Search over biaxial strain in the (0001) plane for Y3AlCdS7 (P6_3): the band gap should come to 2.321 eV within 0.006 eV. Calculations: PBE, CP2K 2026.2. Before the calculations, each structure was relaxed using PBEsol. Only the settings -0.75, 0, +0.75 and +1.5 % are open for runs.

The first run, at +0.75 %, gives 2.286 eV. Too low. One run does not show which way to go, so a second run is made at 0 %: 2.247 eV. From a linear estimate, the target lies at about +1.42 %. Running the nearest setting, +1.5 %: 2.323 eV. That lies close enough to the target of 2.321 eV, and the search stops here after three runs.

Runs, in the order made:

| strain (%) | band gap (eV) |
|---|---|
| 0.75 | 2.286 |
| 0 | 2.247 |
| 1.5 | 2.323 |